## Finding a crystal with a wanted electron affinity among films that contain oxygen

Here we look for a crystal with an electron affinity of 1.586 eV, within 0.100 eV, among 13 films that contain oxygen. One candidate at a time is calculated with HSE06@PBE using GPAW. For the geometry, the structures were taken as relaxed earlier with PBE.

Earlier calculations give the band gap of each candidate, listed in the table below.

```
candidate      crystal structure                     film  band gap (eV)
Ga2O3(100)                  C2/m                    6.1 Å          3.686
MgSiO3(001)                 C2/m                   11.1 Å          4.321
MgO(11-20)              P6_3/mmc                    7.0 Å          4.532
YBiO3(11-20)                P3m1                    5.6 Å          3.495
HfSiO4(010)                 Cmmm                   13.1 Å          3.492
SnSiO4(100)               Pmn2_1                    9.0 Å          1.960
ZnBeO2(11-20)               P3m1                    4.5 Å          4.361
Zn2CdO3(110)                   –  10 Å, Cd at the surface          1.793
BaWO4(001)                I4_1/a                    9.7 Å          6.263
ZrO2(100)               P4_2/nmc                   21.7 Å          5.501
SiGeO4(100)                 Cmmm                   15.3 Å          4.396
MgZnO2(11-20)                R3m                    6.5 Å          3.696
CaO(001)               rock salt                   19.4 Å          4.333
```

Since earlier results for films that contain oxygen show that a larger band gap mostly comes with a smaller electron affinity, the band gap gives us a hint about where to look.

First on the list is Ga2O3(100), which gives an electron affinity of 4.728 eV. That is too high, so next is a crystal with a larger band gap: ZrO2(100), at 5.501 eV. It gives 1.620 eV. This is the crystal we were looking for, so the search is finished.